### The search for a specified mean nearest-neighbour distance among crystals of four elements

Among 10 crystals of four elements, we seek one with a mean nearest-neighbour distance of 1.7220 Å (within 0.0300 Å). Candidates are calculated singly, with SevenNet-0 in SevenNet, until one meets this.

The mean atomic mass of each candidate is known already. The values are these:

```
candidate,structure,mean atomic mass (u)
Li2IrOsO6,R-3,49.2
Lu2VCrO6,P4/mmm,54.9
ZrHf2TiO8,Pmm2,52.0
NaAlSi2O6,C2/c,20.2
Mg2ZnCdO4,R-3m,36.3
CaNi4Si2Pb,P-6m2,67.3
SiGePb2O8,C2/m,53.6
GaIn5As2N4,P31m,70.8
Al2InBN4,P-42m,29.5
Al5Ni3CuIr,P4mm,56.7
```

Within crystals of four elements, earlier calculations suggest that a higher mean atomic mass usually comes with a larger mean nearest-neighbour distance. That tendency guides which candidate is tried next.

First, Lu2VCrO6 is calculated, giving 2.0731 Å.

The result is above the target. We therefore move to a lower mean atomic mass and take Mg2ZnCdO4 (36.3 u), which gives 2.1763 Å.

This goes against the rule of thumb: Mg2ZnCdO4 lies further from the target than before. Mean atomic mass is therefore not all that matters, and we carry on. As the result lies above the target, the next choice is NaAlSi2O6, with a lower mean atomic mass of 20.2 u. It gives 1.7299 Å.

This is the crystal that was sought, so the search stops after three runs.